Which of 16 crystals that contain oxygen has a band gap of 1.705 eV, within 0.200 eV? The band gap is calculated with LDA in Quantum ESPRESSO, one candidate at a time. Lattice parameters and atomic positions were fixed at the values from a PBE relaxation.

The mean atomic mass of each candidate is known in advance:

| candidate | mean atomic mass (u) |
|---|---|
| BaSrTi2O6 (Cm) | 41.7 |
| CdHClO (P6_3mc) | 41.2 |
| Sr2IrO4 (I4/mmm) | 61.6 |
| MgZnAl4O8 (F-43m) | 23.3 |
| HfTiPb2O6 (I4/m) | 73.7 |
| La2VRuO6 (P4/mmm) | 52.6 |
| TiIrO3 (R3c) | 57.6 |
| Li2TaNbO6 (Cm) | 38.4 |
| Al2GaInO6 (Cm) | 33.5 |
| BaTiO3 (cubic perovskite) | 46.6 |
| BaCO3 (R3m) | 39.5 |
| TiGe3O8 (Immm) | 32.8 |
| IrO2 (rutile) | 74.7 |
| BaSrZrHfO6 (Pmmm) | 59.1 |
| GeSnO4 (P2_1/c) | 42.6 |
| Na2TaNbO6 (Amm2) | 41.6 |

For crystals that contain oxygen, earlier results indicate that the band gap is mostly smaller where the mean atomic mass is higher. The choice of candidates follows this trend. First, La2VRuO6 is calculated. Its band gap is 0.000 eV. To bring the value up, Al2GaInO6 is chosen for its lower mean atomic mass of 33.5 u. It yields 2.541 eV. The last two results, on a straight line, place the target near a mean atomic mass of 39.8 u. We take BaCO3, the closest of the rest at 39.5 u, and obtain 4.157 eV. For BaCO3, the rule of thumb fails: the result moved away from the target. The mean atomic mass alone does not settle the matter, so the search goes on. Since the value is above the target, the next candidate has a higher mean atomic mass: BaTiO3 at 46.6 u, giving 1.673 eV. This crystal fits the requirement within the tolerance, which completes the search after four runs.